We want to find the biaxial strain in the (0001) plane that brings the mean nearest-neighbour distance of In4Sb2AsP (R3m) to 2.644 Å, give or take 0.001 Å, using PET-MAD-S 1.6 in UPET. Runs can be done at -1.5, -1, -0.5 and 0 %, but not at any setting in between or beyond.

A first calculation at −0.5 % yields 2.653 Å.

The current result is too high. Given that stretching a crystal usually moves its atoms apart, the setting −1 % is the sensible next step, and it yields 2.649 Å.

A straight line through the last two runs reaches the target at about −1.62 %. The nearest available setting is −1.5 %, which gives 2.644 Å.

That is close enough to the target of 2.644 Å, so the search ends after three runs.